The question is which of 10 crystals that contain aluminium reaches a band gap of 2.58 eV, within 0.20 eV. Candidates are calculated one after another using PBE0 in the unnamed code. Structures were relaxed beforehand with PBEsol. Each candidate is listed with its mean atomic mass, which is already known.

```
candidate   structure  mean atomic mass (u)
Al3GaO6            R3                 24.67
AlIn4Sb2P3        R3m                 82.27
Al2TeC            R3m                 48.39
Al5InAs3P3         Pm                 47.28
Sc4AlN5          R-3m                 27.68
Al3SbAs2         P3m1                 58.76
ScAlN2         P4/mmm                 24.99
Na2Al3AgO6       C2/m                 27.57
La2AlGaO6        C2/m                 47.05
Al3GaP4         P-43m                 34.32
```

In crystals that contain aluminium, mean atomic mass is a useful guide, since earlier results mostly pair a higher mean atomic mass with a smaller band gap.

The first candidate is Al3SbAs2. Its band gap comes out as 2.02 eV. Since the value is too low, Al2TeC is tried next for its lower mean atomic mass of 48.39 u. It gives 1.13 eV. Contrary to the rule of thumb, Al2TeC moved away from the target, so the mean atomic mass is not all that matters. The search continues. Since the value is too low, Al3GaP4 is tried next for its lower mean atomic mass of 34.32 u. It gives 2.97 eV. That is too high, so the next candidate should have a higher mean atomic mass: La2AlGaO6, with 47.05 u, which gives 6.18 eV. For La2AlGaO6 the value moved away from the target, against the rule of thumb. The mean atomic mass alone does not decide, and the search continues. Since the value is too high, Al5InAs3P3 is tried next for its higher mean atomic mass of 47.28 u. It gives 2.69 eV. Close enough to 2.58 eV, so this crystal is the one looked for.